The aim was to find the biaxial strain in the (100) plane at which the strain normal to the plane of PtIrSi2 (P2_1/m) reached −0.7 %, within 0.1 %. Calculations with PET-MAD-S 1.6 in UPET were used. Runs were possible only at -1.5, -0.75, +0.75 and +1.5 %.

At −1.5 %, the first run gave 0.8 %. The last value came out too high. As a crystal that is stretched in a plane usually gets thinner across it, the appropriate side was clear, and −0.75 % produced 0.4 %. A linear estimate from the last two runs put the target near +1.31 %. The run at +1.5 %, the closest setting available, gave −0.7 %. As this lay within the tolerance, the search stopped here, having used three runs.